## Finding the pressure that gives ZrHf2SiSe8 (Amm2) a chosen lattice parameter c

We want the pressure that brings the lattice parameter c of ZrHf2SiSe8 (Amm2) to 15.0686 Å, to within 0.0300 Å. Calculations with PET-MAD-S 1.6+D3(BJ) in UPET are used to find it. Calculations are available only at the following settings: 0, 0.5, 1 and 1.5 GPa.

Our first setting is 1 GPa. The result is 15.2551 Å.

The next run uses 1.5 GPa. It was chosen because the value so far is too high and because pressure usually shortens the lattice parameters. The result is 15.0721 Å. The result is within the tolerance, which ends the search.